The search covers 16 boron vacancies, of which one with a defect formation energy of 7.108 eV, to within 0.300 eV, is required. Each candidate is calculated individually with PBEsol in GPAW 26.7.0. The table below lists the outward shift of the neighbours of each candidate, taken from earlier calculations.

```
candidate  crystal structure                                                                             defect  mean outward shift of neighbours (Å)
CrB2                  P6/mmm                                                        B vacancy, cell of 23 atoms                                 −0.06
WMoB4                  P-3m1                                          B vacancy (site 3 of 4), cell of 47 atoms                                  0.01
BP               zinc blende                                                        B vacancy, cell of 53 atoms                                 −0.01
MgTiB2O6                 R-3                                                        B vacancy, cell of 39 atoms                                  0.28
CsBC7                   Amm2                                                        B vacancy, cell of 35 atoms                                 −0.04
Al2B3N5                   C2                                          B vacancy (site 2 of 2), cell of 29 atoms                                  0.21
B6P                     R-3m                                  B vacancy (next to 5 B and 1 P), cell of 27 atoms                                  0.02
WB                      Cmcm                                                        B vacancy, cell of 27 atoms                                 −0.03
B3AsP2                  P3m1                                 B vacancy (next to 1 As and 3 P), cell of 23 atoms                                  0.03
B2PN                    P3m1                                          B vacancy (4-fold site), cell of 35 atoms                                  0.13
CrFeB4                 P-6m2                                          B vacancy (site 1 of 2), cell of 23 atoms                                  0.01
AlBP2                    R3m                                                        B vacancy, cell of 27 atoms                                 −0.30
B12AsP                   R3m                                          B vacancy (site 3 of 4), cell of 55 atoms                                  0.03
AlBN2                   P3m1  B vacancy (site 2 of 2), −2% biaxial strain in the (0001) plane, cell of 31 atoms                                  0.20
BaIr2B2               I4/mmm                                                        B vacancy, cell of 24 atoms                                  0.02
B4C                     R-3m                                  B vacancy (next to 5 B and 1 C), cell of 29 atoms                                  0.06
```

In earlier results for boron vacancies, the outward shift of the neighbours and the defect formation energy mostly rise together, those with a larger outward shift of the neighbours having a higher defect formation energy. This serves as a guide to the choice. The first candidate is the B vacancy in CrB2, for which the defect formation energy comes out as 0.059 eV. This result is too low, so a crystal with a larger outward shift of the neighbours is taken next: the B vacancy in MgTiB2O6, with an outward shift of the neighbours of 0.28 Å. It gives 10.528 eV. The last two results, joined by a straight line, point to an outward shift of the neighbours of about 0.17 Å. This is best matched among the remaining candidates by the B vacancy in AlBN2 (0.20 Å), for which the value is 7.067 eV. This crystal is therefore the one sought, and the search ends.